**Search over biaxial strain in its plane for the target band gap of CdI2 (single layer)**

This memo records a search for the biaxial strain in its plane at which CdI2 (single layer) has a band gap of 2.502 eV, within 0.005 eV, using PBE+D3 in GPAW. Runs are available only at the following settings: -0.8, 0, +0.8 and +1.6 %.

The search starts at 0 %, which gives 2.444 eV. With the value too low and no direction yet known, the next setting is +1.6 %. Result: 2.503 eV. The result meets the target of 2.502 eV within tolerance. The search ends after two runs. Interpolated between runs, the value would be exactly 2.502 eV at roughly +1.573 %.